For Sr2TiSnO6 (I4/m), which pressure brings the lattice parameter a to 5.4742 Å, within 0.0040 Å? Each trial is an LDA calculation in SIESTA. The available settings are 0, 2, 4, 6 and 8 GPa. There are no runs at any other setting.

The first run is at 0 GPa and gives 5.5392 Å. Current value: too high. The physics says that pressure usually shortens the lattice parameters, so the next setting is 2 GPa, and it yields 5.5173 Å. A linear estimate from the last two runs gives about 5.9 GPa. The closest available setting is 6 GPa, and it gives 5.4757 Å. That is within the tolerance, so the search stops here.